We look for the biaxial strain in the (001) plane that gives CrWMo6N8 (Pm) a density of 9.84 g/cm³, within 0.03 g/cm³. Each run is a PET-OMat-S calculation in UPET 0.3.1. Runs were possible at a fixed set of settings only. These were -2, -1, 0, +1 and +2 %.

At -2 %, the calculation gives 9.99 g/cm³. It is known that stretching a crystal usually lowers its density. With the value too high, the search turns to -1 %. The result there is 9.85 g/cm³. That meets the target of 9.84 g/cm³, so the search is over.